Among 9 films with (11-20) faces, the search is for a crystal with a net spin moment per atom of 1.101 μB, within 0.080 μB, and the candidates are taken one by one and calculated with PBE using VASP 6.6.1. The table below gives the mean nearest-neighbour distance of the candidates, taken from earlier calculations.

| candidate | crystal structure | film | mean nearest-neighbour distance (Å) |
|---|---|---|---|
| V3Cr2B10(11-20) | – | 8 Å, Cr at the surface | 1.8958 |
| Ti5Se2S3(11-20) | – | 8 Å, Se at the surface | 2.4634 |
| FeCo(11-20) | R-3m | 5.1 Å | 2.4218 |
| LiDyS2(11-20) | R-3m | 3.9 Å | 2.4213 |
| CoPt(11-20) | R-3m | 5.4 Å | 2.5055 |
| MnCdTe2(11-20) | R3m | 4.6 Å | 2.7055 |
| MnTe(11-20) | NiAs type | 4.2 Å | 2.7761 |
| AlCo(11-20) | R-3m | 4.1 Å | 2.4168 |
| MnSb(11-20) | NiAs type | 8.2 Å | 2.6969 |

Among films with (11-20) faces, a larger mean nearest-neighbour distance has mostly gone together with a larger net spin moment per atom in earlier results, which provides a guide for the search.

1. The first crystal calculated is Ti5Se2S3(11-20), which gives 0.313 μB.
2. Since this is too low, a crystal with a larger mean nearest-neighbour distance is taken next: MnCdTe2(11-20), with a mean nearest-neighbour distance of 2.7055 Å, which gives 1.250 μB.
3. From a straight line through the last two results, the target should correspond to a mean nearest-neighbour distance of roughly 2.6670 Å, and the nearest remaining candidate, MnSb(11-20) with 2.6969 Å, gives 1.650 μB.
4. The result for MnSb(11-20) moved away from the target, contrary to the rule of thumb, which shows that the mean nearest-neighbour distance is not all that counts. The search nevertheless continues. Because the value exceeds the target, CoPt(11-20) is tried next, since its mean nearest-neighbour distance of 2.5055 Å is smaller. It returns 1.141 μB.

This crystal thus meets the target of 1.101 μB, which concludes the search.